Which of 13 crystals of space group P4/mmm has a mean nearest-neighbour distance of 2.715 Å, to within 0.030 Å? Each candidate is calculated in turn with PBE in CP2K. Each candidate's mean atomic mass is available beforehand and is given in the table.

| candidate | mean atomic mass (u) |
|---|---|
| TiTaN2 | 64.2 |
| CaRhSO2 | 41.4 |
| Ca3ZrTi2O9 | 30.1 |
| K2SnPbCl6 | 61.7 |
| CaRuSO2 | 41.0 |
| Ba3Zr2HfO9 | 61.1 |
| CsGaTc2O6 | 49.3 |
| TiCrN2 | 32.0 |
| RbWP2F | 70.1 |
| Ti4Pd3Ir | 87.9 |
| HfAlNi6 | 69.7 |
| Ce3ZrO8 | 53.3 |
| ScGa5Co | 64.6 |

The choice is guided by earlier results for crystals of space group P4/mmm: in these, the mean nearest-neighbour distance is mostly larger where the mean atomic mass is higher. Starting with TiCrN2, the result is 2.091 Å. Too low, so HfAlNi6 is chosen next for its higher mean atomic mass of 69.7 u. Its result is 2.527 Å. Drawing a straight line through the two latest results gives a mean atomic mass of about 86.0 u. Ti4Pd3Ir, with 87.9 u, is the nearest of those remaining and gives 2.723 Å. This is the crystal that matches 2.715 Å, so the search finishes here.